Matching a wanted density within a set of crystals that contain beryllium

Which of 13 crystals that contain beryllium has a density of 13.6 g/cm³, within 0.2 g/cm³? We calculate the density one candidate at a time with PBEsol in GPAW.

For each candidate, the mean atomic mass is known in advance:

```
candidate       structure  mean atomic mass (u)
BeGeP2              I-42d                  35.9
Zn5Be                 R32                  56.0
RbNaBeF4             P6_3                  27.6
BeSiAs2               R3m                  46.7
Be4HgTe5            I-4m2                  87.5
Ta3BeGa              Cmmm                 124.3
BeCu2         cubic Laves                  45.4
Be2CdTe3             C222                  85.5
BeCdTeSe             Amm2                  82.0
BeCd3SeS3             R3m                  65.2
TiBeSi           P6_3/mmc                  28.3
BeSnS2              P-4m2                  48.0
ZnBeGe2As2P2           C2                  53.9
```

Earlier results for crystals that contain beryllium point to a trend. A higher mean atomic mass mostly comes with a higher density, so we pick candidates accordingly. The calculation for BeCu2, our first candidate, gives a density of 6.4 g/cm³. That's too low, so next is a crystal with a higher mean atomic mass: Ta3BeGa, at 124.3 u. It gives 13.6 g/cm³. The value is within the tolerance, so the search ends with this crystal after two runs.